Calculations with GPAW at the PBE0@PBE level are employed to determine the thickness of a film with (100) faces at which the electron affinity of SiGeN2O (P2_1) equals 3.067 eV within 0.020 eV. The structures had been optimised beforehand with PBEsol, a different method from that of the present calculations. It should be kept in mind that the available settings are limited to 4.8, 9.6, 14.4 and 19.2 Å.

The search begins at 19.2 Å, where the result is 2.943 eV.

A value that is too low at the very end of the range leaves only the settings on one side to be tried, and the search accordingly moved to 9.6 Å, where the result was 3.080 eV. The result is therefore close enough to the target, and the search concluded after two runs.